Target: a density of 3.61 g/cm³ for Si3N4 (I-43d), within 0.01 g/cm³, set by pressure. Runs use PBE in VASP. The accessible settings are limited to 0, 5, 10, 15 and 20 GPa.

First run: 10 GPa, with 3.54 g/cm³. The current value is too low. It is known that pressure raises the density, so the search moves to 20 GPa and obtains 3.66 g/cm³. By a straight line through the last two results, the target lies at about 15.8 GPa. Run at the nearest setting, 15 GPa: 3.60 g/cm³. The target 3.61 g/cm³ is met within the tolerance, which ends the search after three runs.

The runs are given below in the sequence in which they were performed.

\begin{tabular}{lr}
\hline
pressure (GPa) & density (g/cm³) \\
\hline
10 & 3.54 \\
20 & 3.66 \\
15 & 3.60 \\
\hline
\end{tabular}